**Locating a target transverse speed of sound among crystals of space group Pm**

Calculations with PET-MAD-S 1.6 in UPET, made for one candidate at a time, are to find which of 11 crystals of space group Pm has a transverse speed of sound of 4.9 km/s, within 0.1 km/s.

The table below lists the mean nearest-neighbour distance of each candidate, taken from calculations made earlier.

| candidate | mean nearest-neighbour distance (Å) |
|---|---|
| Mg4Te2SeS | 2.581 |
| In3B5As8 | 2.126 |
| Ca4Cl5F3 | 2.510 |
| Ti3VB4 | 2.058 |
| ZnHg3TeSe2S | 2.566 |
| Ga3In3Sb5P | 2.626 |
| In8Sb3N5 | 2.269 |
| Mg6TeSe3S2 | 2.526 |
| Al4GaInN6 | 1.910 |
| Si6Ge3Sn7 | 2.532 |
| AlGa2InBiSbAs2 | 2.539 |

Earlier results for crystals of space group Pm show that those with a larger mean nearest-neighbour distance mostly have a lower transverse speed of sound. This relation guides the choice among the candidates.

Ga3In3Sb5P is taken first, with a result of 2.2 km/s.

To raise the value, a crystal with a smaller mean nearest-neighbour distance is needed. In3B5As8, with 2.126 Å, gives 2.2 km/s.

The result is too low. The next candidate therefore has a smaller mean nearest-neighbour distance: Al4GaInN6, at 1.910 Å, which gives 4.9 km/s.

This crystal is therefore the one sought, and the search ends.